Using LDA in CP2K, we look for the share of S replaced by Se that brings the mean nearest-neighbour distance of Cu3AsS4 (P-43m) to 2.246 Å, with a tolerance of 0.003 Å. The available settings are limited to 0, 25, 50, 75 and 100 %.

Starting at 75 %, the result is 2.287 Å. Too high so far. To see which way the value moves, we make a second run at 25 %, which gives 2.256 Å.

A linear estimate from the last two runs points to about 9 %. The nearest setting we can use is 0 %, and it gives 2.239 Å. The search ends without a match. The target of 2.246 Å falls between the results of the neighbouring settings 0 % and 25 %, yet both miss it by more than the tolerance. Of the two, 0 % comes closest with 2.239 Å. Drawing a straight line between them puts the target at about 10 %.